Using VASP and PBE, a series of runs was performed on InTe (I4/mcm) to locate the share of In replaced by Ga at which its lattice parameter a equals 8.640 Å within 0.020 Å. The setting may take the values 0, 25, 50, 75 and 100 % and no others.

Starting at 75 %, the calculation returns 8.283 Å. A second run at 25 % is needed to find the direction, since the value so far is too low. It returns 8.483 Å.

Continuing beyond the last setting to 0 % gives 8.629 Å, as the previous step had not gone far enough. This agrees with the target of 8.640 Å within the tolerance, and the search ends after three runs.